Screening crystals of four elements for a target band gap

Which of 13 crystals of four elements has a band gap of 3.018 eV, within 0.100 eV? The band gap is calculated for one candidate at a time with optB88-vdW in VASP. With r2SCAN, the crystal structures had been relaxed prior to the calculations reported here.

For each candidate, the table gives the known mean atomic mass.

```
candidate   structure  mean atomic mass (u)
Hf2VWO8          Cmmm                    60
NbIn2SbO8          Cm                    48
Na2GaInS4         I-4                    45
Ba2LuTaO6      P4/mmm                    73
HfTiNb2C4         R3m                    58
In2SiGeO7          Cm                    40
CuAgSb2O4      Pmn2_1                    60
NbAl2SbO8          Cm                    33
Ga5AsP3N          R3m                    53
Cd5TeSeS3         R3m                    86
CdAu2GeTe4      I-42m                   136
TaNb2AsO10       Amm2                    43
Zn2Sn2SbP3         C2                    73
```

Earlier results for crystals of four elements show that those with a higher mean atomic mass mostly have a smaller band gap. This guides the choice of candidates.

The first candidate is CuAgSb2O4, with a band gap of 0.154 eV.

This is too low, so a crystal with a lower mean atomic mass comes next: NbAl2SbO8, whose mean atomic mass is 33 u. It gives 3.063 eV.

That is close enough to 3.018 eV, so the search stops after two runs.